## Finding the share of Si replaced by Sn that gives Si (diamond) the wanted mean nearest-neighbour distance

Using PBEsol in CP2K 2026.2, we look for the share of Si replaced by Sn at which Si (diamond) reaches a mean nearest-neighbour distance of 2.7268 Å, allowing 0.0200 Å either way. Runs can only be done at the following settings: 0, 12.5, 62.5, 75 and 100 %.

Our first run is at 0 %, with a result of 2.3609 Å.

The first run already used the setting at one end of the range, and the result came out too low. That leaves only the settings on one side, so the next run uses 62.5 %, which gives 2.6784 Å.

A linear estimate based on the last two runs lands at about 72 %. The run at the nearest setting, 75 %, gives 2.7202 Å.

With that, the result is inside the tolerance and no further runs are needed.